## On the pressure required for a given volume per atom of ZnS (zinc blende)

At which pressure does the volume per atom of ZnS (zinc blende) come to 18.9 Å³, within 0.1 Å³? Calculations with Stillinger-Weber, carried out in LAMMPS, are used to answer this. A run may be performed at each of the settings 0, 1.5, 3 and 4.5 GPa, but at no other setting.

The initial calculation at 0 GPa yields 19.7 Å³. The current value is too high. It is known that pressure lowers the volume per atom, so the search continues with 1.5 GPa, which yields 19.4 Å³. A linear estimate from the last two results places the target at about 4.0 GPa. The closest setting available, 4.5 GPa, gives 18.9 Å³. This lies within the tolerance of the target value, and no further runs are needed.